### Biaxial strain in the (001) plane as a control parameter for the band gap of MgO (rock salt)

This section determines the biaxial strain in the (001) plane at which the band gap of MgO (rock salt) equals 6.22 eV to within 0.02 eV, using HSE06 calculations in VASP. The calculations were performed on structures relaxed beforehand with PBE. The available runs are restricted to -1.6, -0.8, 0, +0.8 and +1.6 %, and no intermediate settings can be computed.

At -1.6 %, the first calculation yields 6.32 eV. The search began at an extreme of the available settings. The value obtained there was too high, which leaves only settings on one side. Of these, 0 % is taken next and gives 6.15 eV. The straight line through the two most recent results meets the target at roughly -0.66 %. At -0.8 %, the nearest setting that can be used, the calculation gives 6.23 eV. The target, 6.22 eV, is thus reached within the tolerance after three runs.